Locating the share of Si replaced by W at which SiO2 (rutile) reaches the wanted volume per atom

We look for the share of Si replaced by W that gives SiO2 (rutile) a volume per atom of 8.85 Å³, to within 0.20 Å³, using PBEsol in VASP. The setup allows runs at 0, 25, 50, 75 and 100 % and at no other settings.

We begin with 100 %, which yields 11.00 Å³. The first run sits at an end of the available settings and comes out too high. That leaves settings on one side only. Next is 50 %, which gives 9.43 Å³. A straight line through the last two runs reaches the target at about 32 %. The nearest available setting is 25 %, and it gives 8.77 Å³. The run at 25 % gives 8.77 Å³, which meets the target of 8.85 Å³. The search takes three runs.

The following table collects the runs above in chronological order.

```json
[
  {"share replaced (%)": 100, "volume per atom (Å³)": 11.00},
  {"share replaced (%)": 50, "volume per atom (Å³)": 9.43},
  {"share replaced (%)": 25, "volume per atom (Å³)": 8.77}
]
```